This page tracks a search among 11 crystals of space group P-3m1. The goal is a minimum optical phonon frequency of 80.4 cm⁻¹, give or take 5.0 cm⁻¹. Candidates are calculated one by one with HSE06 in the unnamed code. The table below shows the mean nearest-neighbour distance for each candidate. These values come from earlier calculations.

```
candidate  mean nearest-neighbour distance (Å)
Al3Ni2Ru                                2.4997
Al3Pd2                                  2.5377
Al3Ir2                                  2.4956
Y2S3                                    2.7207
Sr2MgS3                                 2.8449
Al3Ni2                                  2.4191
Zr3C2                                   2.2733
AlCo2Ge2                                2.3566
AlGa2Co2                                2.3955
Al3Co2                                  2.3902
Y3Mg2Zn                                 3.2056
```

In earlier results for crystals of space group P-3m1, candidates whose mean nearest-neighbour distance is larger mostly have a minimum optical phonon frequency that is lower. We rely on this when choosing.

The first candidate is Al3Ir2. Its minimum optical phonon frequency comes out as 134.1 cm⁻¹.

The result is above the target. The next candidate should have a larger mean nearest-neighbour distance. We take Sr2MgS3, whose mean nearest-neighbour distance is 2.8449 Å, and get 89.4 cm⁻¹.

Above target. The next choice is Y3Mg2Zn, with a larger mean nearest-neighbour distance of 3.2056 Å. Its result is 78.5 cm⁻¹.

This crystal meets the target of 80.4 cm⁻¹ within the tolerance. We stop here, after three runs.